The task is to find the biaxial strain in the (0001) plane that brings the density of Ga2In3P5 (R3m) to 4.889 g/cm³, within 0.020 g/cm³, using PBEsol in VASP. Before guessing, remember that the setting can only be -4.5, -3, -1.5 and 0 %, because those are the runs we are able to do.

We start at -3 % and get 4.768 g/cm³. Here is the reasoning. The value is too low, and stretching a crystal usually lowers its density. Following that, we pick -4.5 % and get 4.876 g/cm³. Close enough to 4.889 g/cm³, and the search ends after two runs.